# Finding the pressure that gives Ti2Ta2NbC5 (R3m) a target density

This workflow looks for the pressure that brings the density of Ti2Ta2NbC5 (R3m) to 9.68 g/cm³, with a tolerance of 0.01 g/cm³. The calculations use PBEsol in VASP 6.6.1. Calculations are possible at 0, 1.5, 3 and 4.5 GPa. Settings in between these values are not covered.

The search starts at 0 GPa, where the result is 9.58 g/cm³. The current result is too low. Since pressure raises the density, the next setting is chosen on the side that corrects this, which is 1.5 GPa. It gives 9.63 g/cm³. A straight line through the last two runs reaches the target at about 3.0 GPa. The nearest available setting is 3 GPa, which gives 9.68 g/cm³. With this result inside the tolerance, the workflow stops, having used three runs in total.

The table below lists every run described above, in the order in which it was made.

| pressure (GPa) | density (g/cm³) |
|---|---|
| 0 | 9.58 |
| 1.5 | 9.63 |
| 3 | 9.68 |